Using EAM in LAMMPS 22 Jul 2025, we seek the biaxial strain in the (010) plane for which the in-plane stress of WMo (Cmme) comes to -8.1 GPa, allowing a tolerance of 1.0 GPa. Runs were possible at -2, -1, +1 and +2 % and at no other settings, which limits the question to these points.

The first run, at -1 %, gives -5.4 GPa.

The value so far was too high. Because more stretching needs more tensile stress, the next run used -2 %, which gave -11.3 GPa.

The search ended without a match. The target of -8.1 GPa lies between the results for -2 % and -1 %, which are adjacent among the available settings, yet both miss it by more than the tolerance. The nearest result is -5.4 GPa, for -1 %, and linear interpolation places the target at about -1.5 %.